### Finding a crystal with a given mean nearest-neighbour distance among crystals that contain copper

We want to find, among 13 crystals that contain copper, one with a mean nearest-neighbour distance of 2.6631 Å, give or take 0.0300 Å. Candidates are calculated one after another with SevenNet-l3i5 in SevenNet. Below, each candidate is listed with its known mean atomic mass.

```
candidate           structure  mean atomic mass (u)
CoCu2Au                 F-43m                 95.75
Al3Cu                    R-3m                 36.12
CuAuSn8                  C222                121.02
TiCu                   P4/nmm                 55.71
CuIr                     R-3m                127.88
CaCuH3       cubic perovskite                 21.33
TiCu                     R-3m                 55.71
Co5Cu3                  P-6m2                 60.66
Cu5Ag7Sn3Sb              Pmm2                 96.92
Al3CuPt                 P-3m1                 67.91
Zr2CuSb3                P-4m2                101.88
InCuAg2Au                 R3m                118.22
VAlCu4O6                 F222                 35.68
```

For crystals that contain copper, previous results suggest that the mean nearest-neighbour distance is usually larger when the mean atomic mass is higher. This steers the search.

We start with TiCu (R-3m), which gives 2.7471 Å.

Since the value is too high, a crystal with a lower mean atomic mass comes next. That is Al3Cu, at 36.12 u, and it yields 2.6641 Å.

That makes this the crystal we were after, and the search is complete.